CsF (rock salt): vary pressure until the volume per atom is 24.815 Å³ (tolerance 0.200 Å³). Calculated with SevenNet-0 using SevenNet. Runs are available only at 0, 1, 2, 3 and 4 GPa.

At 3 GPa: 25.417 Å³. Value so far is too high. Since pressure lowers the volume per atom, the next setting is 4 GPa, which gives 24.748 Å³. The result is close enough to 24.815 Å³. Search ends.